Among 8 crystals that contain tungsten, which one comes to a density of 7.4 g/cm³, within 0.2 g/cm³? To find out, PBEsol calculations are run in VASP, one crystal at a time. The mean atomic mass of each candidate is already known and is listed below.

| candidate | mean atomic mass (u) |
|---|---|
| VWSi4 (P4/mmm) | 58 |
| Zr2WMo3N6 (P3m1) | 62 |
| HfNbW2Mo4 (P4/mmm) | 128 |
| WSO6 (P42_12) | 39 |
| AlWMo2 (Ama2) | 101 |
| AlRu8W3 (R3m) | 116 |
| AlHgW2O8 (C2/c) | 60 |
| Ta2NbWSe8 (P-1) | 106 |

The choice is guided by a trend seen earlier for crystals that contain tungsten. Those with a higher mean atomic mass mostly show a higher density.

1. For HfNbW2Mo4, the first candidate, the result is 13.2 g/cm³.
2. Above the target. Next is Zr2WMo3N6, with a mean atomic mass of 62 u, which is lower. The calculation gives 9.7 g/cm³.
3. Too high, so a lower mean atomic mass is wanted next. WSO6, with 39 u, gives 4.8 g/cm³.
4. The linear estimate from the last two results is a mean atomic mass of about 51 u. The closest remaining candidate is VWSi4 (58 u). It gives 7.4 g/cm³.

The result is within the tolerance. This is the crystal we were searching for.